## Finding a target work function among films with (100) faces that contain antimony

Among 9 films with (100) faces that contain antimony, I searched for the one whose work function is 4.379 eV, with a tolerance of 0.030 eV. I calculated the work function for each candidate in turn using PBE in CP2K 2026.2.

I started from earlier calculations of the mean nearest-neighbour distance, which I collected for all candidates in this table:

| candidate | crystal structure | film | mean nearest-neighbour distance (Å) |
|---|---|---|---|
| LuTi2Ge2Sb(100) | – | 7 Å, Lu at the surface | 2.68 |
| In5Bi3Sb2(100) | – | 12 Å, Sb at the surface | 3.06 |
| Ni2PbSb3(100) | – | 10 Å, Pb at the surface | 2.53 |
| TiGeSb(100) | – | 7 Å, Sb at the surface | 2.70 |
| Ni2Sb3P(100) | – | 10 Å, P at the surface | 2.40 |
| NiSb2(100) | – | 10 Å, Sb at the surface | 2.52 |
| Ni2Sb3As(100) | – | 10 Å, As at the surface | 2.45 |
| CoSbS(100) | Pmn2_1 | 7.3 Å | 2.26 |
| Ti2Ge2BiSb(100) | – | 7 Å, Bi at the surface | 2.72 |

Among films with (100) faces that contain antimony, a larger mean nearest-neighbour distance mostly goes with a smaller work function, according to earlier results. This helped me decide which candidate to try. The first candidate I calculated was Ni2PbSb3(100), and its work function came out as 3.942 eV. This was too low, so I chose a crystal with a smaller mean nearest-neighbour distance next: CoSbS(100), whose mean nearest-neighbour distance is 2.26 Å. It gave 4.673 eV. A linear estimate from the last two results pointed to a mean nearest-neighbour distance of about 2.37 Å. I picked Ni2Sb3P(100), with 2.40 Å, as the closest remaining crystal and obtained 4.875 eV. For Ni2Sb3P(100), the value went in the wrong direction, which shows that the mean nearest-neighbour distance alone does not decide the result. I kept on with the search. Since the result was above the target, I moved to a larger mean nearest-neighbour distance and tried NiSb2(100) (2.52 Å), which gave 4.381 eV. I found that NiSb2(100) reaches 4.381 eV, which meets the target, so the search ended here after four runs.